Which biaxial strain in the (001) plane gives ZnO (rock salt) an in-plane stress of -1.237 GPa within 0.200 GPa? Calculations with r2SCAN+D3(BJ)-ATM in the unnamed code answer this. Calculations are available only at -1, -0.5, +0.5 and +1 %.

The search begins at +0.5 %, with a result of 1.156 GPa. The value so far is too high. Since more stretching needs more tensile stress, the next run uses -0.5 %, which gives -1.253 GPa. The tolerance is met, and the search concludes.